My aim was to find a crystal among 13 crystals that contain molybdenum with a minimum direct gap of 1.21 eV, allowing a deviation of 0.03 eV. Each candidate was calculated separately with r2SCAN+rVV10 in VASP. For the geometry of each crystal I used structures relaxed earlier with PBE+D3(BJ).

I started from the known mean atomic mass of the candidates, listed below.

```json
[
  {"candidate": "Mo4Se5S3", "structure": "P3m1", "mean atomic mass (u)": 72.9},
  {"candidate": "MoSnTeO8", "structure": "P3m1", "mean atomic mass (u)": 42.8},
  {"candidate": "Mo2TeSeS2", "structure": "Pm", "mean atomic mass (u)": 77.1},
  {"candidate": "TaReMo2S8", "structure": "Imm2", "mean atomic mass (u)": 68.0},
  {"candidate": "WMoS4", "structure": "Cm", "mean atomic mass (u)": 68.0},
  {"candidate": "WMoSe4", "structure": "Pmmn", "mean atomic mass (u)": 99.3},
  {"candidate": "W3MoSe4S4", "structure": "P3m1", "mean atomic mass (u)": 91.0},
  {"candidate": "MoAsBr", "structure": "R3m", "mean atomic mass (u)": 83.6},
  {"candidate": "MoTeS", "structure": "Cm", "mean atomic mass (u)": 85.2},
  {"candidate": "W3MoS8", "structure": "P-6m2", "mean atomic mass (u)": 75.3},
  {"candidate": "WMo3SeS7", "structure": "P3m1", "mean atomic mass (u)": 64.6},
  {"candidate": "WMoTeSe3", "structure": "Imm2", "mean atomic mass (u)": 107.4},
  {"candidate": "WMo3TeSe7", "structure": "P3m1", "mean atomic mass (u)": 96.0}
]
```

My choice was guided by a trend in earlier results for crystals that contain molybdenum: those with a higher mean atomic mass mostly have a smaller minimum direct gap.

The search started with W3MoS8, whose minimum direct gap turned out to be 1.60 eV. Since the result was above the target, I moved to a higher mean atomic mass and tried WMo3TeSe7 (96.0 u), which gave 1.29 eV. Using the last two results for a linear estimate, I expected the target at a mean atomic mass of about 101.3 u. Among the remaining crystals, WMoSe4 with 99.3 u was the nearest, and its result was 1.19 eV. I took this crystal as the answer, having made three runs.